Which crystal has an effective hole mass of 0.543 mₑ, within 0.040 mₑ? There are 8 crystals that contain nitrogen to choose from. We calculate the effective hole mass for one at a time, with PBE in Quantum ESPRESSO 7.5. From earlier calculations, each candidate has a known band gap. The table gives them.

| candidate | structure | band gap (eV) |
|---|---|---|
| ScInN2 | P-4m2 | 1.224 |
| Al2GaIn2N5 | R3m | 0.765 |
| Si2Ge3SnN8 | Pm | 2.046 |
| BaZnNF | P4/nmm | 1.557 |
| Y2Sc2Al3N7 | R-3m | 0.381 |
| YAlGaN3 | P2_1 | 2.490 |
| ZnSiN2 | R3m | 0.627 |
| Sc2AlInN4 | Pmmm | 0.883 |

For crystals that contain nitrogen, earlier results link the two properties: a larger band gap mostly comes with a larger effective hole mass. This tells us which candidate to try.

The first candidate is BaZnNF. Its effective hole mass comes out as 0.856 mₑ. The value is above the target. The next candidate should have a smaller band gap. We take ScInN2, whose band gap is 1.224 eV. The result is 1.157 mₑ. For ScInN2 the value moved the wrong way. The rule of thumb fails here. The band gap alone does not decide the result. We continue. We are too high. A crystal with a smaller band gap should help. Y2Sc2Al3N7 has 0.381 eV and gives 0.417 mₑ. A linear estimate from the last two results gives a band gap of about 0.525 eV. Among the crystals left, ZnSiN2 is nearest, at 0.627 eV. There we get 0.546 mₑ. This matches the target of 0.543 mₑ, so this crystal is the answer.